Which pressure gives NbN (WC type) the mean nearest-neighbour distance we want

This search looks for the pressure that gives NbN (WC type) a mean nearest-neighbour distance of 2.2117 Å, within 0.0005 Å. All runs use AM05 in VASP. Runs can only be done at the following settings: 0, 1.5, 3 and 4.5 GPa.

Our first run is at 1.5 GPa, with a result of 2.2087 Å. Given that pressure usually brings the atoms closer together, and with the last value too low, the search moves on to 0 GPa. That run gives 2.2119 Å. With that, the result is inside the tolerance and no further runs are needed. An interpolation between the runs puts exactly 2.2117 Å at roughly 0.09 GPa.